The aim is to identify which of 12 crystals that contain molybdenum has a density of 12.38 g/cm³, within 0.20 g/cm³. The density is calculated for one candidate at a time, using LAK in VASP 6.6.1.

For all candidates, the mean atomic mass is available in advance. The values are as follows.

<table>
<tr><th>candidate</th><th>mean atomic mass (u)</th></tr>
<tr><td>MoC (NiAs type)</td><td>54</td></tr>
<tr><td>TiCu2AgMo (I4mm)</td><td>76</td></tr>
<tr><td>HfTa2MoC4 (R3m)</td><td>86</td></tr>
<tr><td>VMo3 (Immm)</td><td>85</td></tr>
<tr><td>TaMoC2 (P-3m1)</td><td>75</td></tr>
<tr><td>MoB2 (I4_1/amd)</td><td>39</td></tr>
<tr><td>NbMo2N3 (P-6)</td><td>54</td></tr>
<tr><td>TiCo2Mo (Cmmm)</td><td>65</td></tr>
<tr><td>TaMoCN (R3m)</td><td>76</td></tr>
<tr><td>MoP (NiAs type)</td><td>63</td></tr>
<tr><td>VMoN2 (P-6m2)</td><td>44</td></tr>
<tr><td>Mo3P2 (P4/mbm)</td><td>70</td></tr>
</table>

Among crystals that contain molybdenum, a higher mean atomic mass has mostly been found together with a higher density in earlier results, and the search is directed accordingly. Mo3P2 is taken as the first candidate. The calculated density is 8.05 g/cm³. This is too low, so a crystal with a higher mean atomic mass is chosen next: VMo3, with a mean atomic mass of 85 u. It gives 8.97 g/cm³. Being below the target, this result points to a crystal with a higher mean atomic mass. HfTa2MoC4, whose mean atomic mass is 86 u, gives 12.42 g/cm³. The value agrees with the target of 12.38 g/cm³ within the tolerance, so this crystal is the one being looked for.